This entry identifies which of 13 films with (010) faces has an electron affinity of 3.2 eV, within 0.1 eV. It calculates the electron affinity for one candidate at a time with PBEsol in GPAW 26.7.0. Each candidate already has a calculated band gap from earlier work, listed here:

| candidate | crystal structure | film | band gap (eV) |
|---|---|---|---|
| Li4BrCl3(010) | C2/m | 7.3 Å | 4.818 |
| Al2In3As2P3(010) | Cm | 4.1 Å | 1.778 |
| Al2GaP3(010) | Imm2 | 11.6 Å | 1.191 |
| Al2In3SbP4(010) | Cm | 8.2 Å | 1.202 |
| BaTiAg2Se4(010) | I222 | 11.2 Å | 0.680 |
| Al2CdSnSb4(010) | Cm | 4.5 Å | 0.913 |
| Mg2CdO3(010) | Immm | 6.7 Å | 1.865 |
| In3Sb2P(010) | Imm2 | 13.4 Å | 0.343 |
| B4PN3(010) | Cm | 5.4 Å | 2.539 |
| TaVO5(010) | P2_1/m | 7.4 Å | 1.681 |
| HgPb3Te3Se(010) | Amm2 | 12.1 Å | 0.887 |
| HfSnS3(010) | Pnma | 5.5 Å | 1.551 |
| Si2GeSnC2(010) | Cm | 6.9 Å | 0.232 |

In earlier results for films with (010) faces, the electron affinity is mostly smaller when the band gap is larger. The candidates are chosen with this in mind.

The first result, for Al2In3SbP4(010), is 4.1 eV.

The value is too high, so B4PN3(010), with a larger band gap of 2.539 eV, comes next and gives 3.2 eV.

This crystal is the one the search looks for, so the search stops here.